# Setting the strain normal to the plane of Fe2Ni (CdI2 type) by means of biaxial strain in the (0001) plane

The target is a strain normal to the plane of -1.068 % for Fe2Ni (CdI2 type), with a tolerance of 0.100 %. The setting varied is the biaxial strain in the (0001) plane. Each run uses EAM in LAMMPS. Calculations are available only at -2, -1, +1 and +2 %.

The first run is at -1 %. It gives 0.484 %.

A result that is too high calls for a change of setting. The change is chosen because a crystal that is stretched in a plane usually gets thinner across it. +1 % is taken next. It yields -0.522 %.

A linear estimate gives about +2.1 %. The run is made at +2 %, as close as the settings allow. The result is -1.072 %.

The tolerance is met. The search took three runs in total.